Which share of Co replaced by Pt gives Co (fcc) a maximum lasting d-shell moment of 1.899 μB, within 0.060 μB? Runs with PBEsol+DMFT in w2dynamics settle it. Geometries come from an earlier relaxation with r2SCAN. DMFT describes the paramagnet at 600 K. Only 0, 12.5, 50 and 87.5 % are available as settings for the runs.

A first calculation at 50 % yields 1.409 μB. Since one run cannot tell which way raises the value, the next run is at 12.5 %, giving 1.081 μB. Since the step went the wrong way, 87.5 % on the other side is next. It gives 1.912 μB. That meets the target 1.899 μB within the tolerance. Search complete after three runs. For exactly 1.899 μB, interpolation between the runs suggests about 86.5 %.

Table of the runs described above, in the order made:

```
share replaced (%)  max. lasting moment of a d shell (μB)
50                                                  1.409
12.5                                                1.081
87.5                                                1.912
```